The question is at which biaxial strain in the (100) plane the maximum zone-centre phonon frequency without LO shift of TiAl (P4/mmm) comes to 256 cm⁻¹, within 3 cm⁻¹. It was answered by calculations with MACE-MPA-0 using MACE 0.3.16. Calculations can be performed only at the following settings: -2.4, -1.2, 0, +1.2 and +2.4 %.

The first run, at 0 %, gave 273 cm⁻¹. The result exceeds the target. Since one run cannot indicate the direction, a further run was made at -2.4 %, which yielded 306 cm⁻¹.

A straight line through the last two runs reaches the target at about +1.2 %. The nearest available setting, +1.2 %, gave 257 cm⁻¹. The value agrees with the target of 256 cm⁻¹ within the tolerance, and the search was therefore stopped after three runs.